Effective hole mass of InSe (P6_3/mmc) as a function of biaxial strain in the (0001) plane

Target: an effective hole mass of 0.23 mₑ ± 0.01 mₑ for InSe (P6_3/mmc). Parameter varied: biaxial strain in the (0001) plane. Method: PBE+D3(BJ), VASP. The protocol allows calculations at -4.5, -3, -1.5 and 0 % and at no intermediate or further settings.

First setting: 0 %. Result: 0.12 mₑ.
Since the result at the extreme setting was already too low, the search continues on the one remaining side with −1.5 %, which gives 0.18 mₑ.
The last two runs, joined by a straight line, place the target at about −2.8 %. At −3 %, the nearest setting available, the result is 0.23 mₑ.
The result agrees with the target of 0.23 mₑ to within the tolerance, so the search is complete after three runs.